## Adjusting the thickness of a film with (110) faces to set the electron affinity of MgO (rock salt)

For MgO (rock salt), we searched for the thickness of a film with (110) faces yielding an electron affinity of 3.34 eV within 0.03 eV, with each run calculated at the PBEsol level in GPAW 26.7.0. The crystal structures used in these calculations had previously been relaxed at the PBE level. Runs can be carried out only at 4.5, 10.5, 16.5 and 22.5 Å, with no intermediate settings.

A first calculation at 16.5 Å gives a value of 2.66 eV.

The result lies below the target. Because the direction of change is not yet known, a second run at 4.5 Å was performed, which gives 3.33 eV.

This agrees with the target of 3.34 eV within the tolerance, and the search therefore ends here.